We look for the biaxial strain in the (100) plane at which Ga2SbAs (P-4m2) has a mean nearest-neighbour distance of 2.5878 Å, within 0.0010 Å. All runs use PW91 in SIESTA 5.4.2. At present, runs can be done only at 0, +0.75, +1.5 and +2.25 %.

Starting at +2.25 % gives 2.6027 Å. The value so far is too high. Since stretching a crystal usually moves its atoms apart, the next run used +1.5 %, which gave 2.5945 Å.

By a straight line through the last two points, the target lies near +0.89 %. At +0.75 %, the closest available, the result is 2.5874 Å. The run at +0.75 % gives 2.5874 Å, which meets the target. The search ends after three runs.